The electron affinity of films with (001) faces: locating a chosen value

Which of 14 films with (001) faces has an electron affinity of 6.6 eV, within 0.2 eV? The electron affinity is calculated with PBEsol in GPAW 26.7.0 for one candidate at a time. The structures used here had been relaxed beforehand with PBE. For each candidate, earlier calculations give the band gap shown in the table.

```
candidate	crystal structure	film	band gap (eV)
HfO2(001)	P2_1/c	13.2 Å	3.74
Hf2Ge3O10(001)	–	7 Å, Hf at the surface	1.33
HfTiO4(001)	P2/c	5.1 Å	2.69
SnF2(001)	P4_12_12	10.6 Å	3.17
SrCuO2(001)	Cmcm	4.0 Å	0.37
TlCl(001)	rock salt	13.1 Å	2.88
MgTi2O5(001)	Cmcm	10.1 Å	2.23
TaNO(001)	P2_1/c	10.3 Å	1.80
Si2Ge3O10(001)	–	7 Å, Si at the surface	0.36
ScN(001)	rock salt	4.5 Å	0.44
RuTe2(001)	Pa-3	12.9 Å	0.30
Ba2PbO4(001)	I4/mmm	20.1 Å	1.21
GeO2(001)	–	7 Å, Ge at the surface	0.27
TiO2(001)	I4_1/amd	9.7 Å	1.45
```

Among films with (001) faces, a larger band gap has mostly gone with a smaller electron affinity in earlier results, and this guides the search. Calculated first, MgTi2O5(001) gives 3.9 eV. Since the result is too low, the next candidate has a smaller band gap. This is GeO2(001), at 0.27 eV, and it gives 6.6 eV. This ends the search: GeO2(001) gives 6.6 eV, after two runs.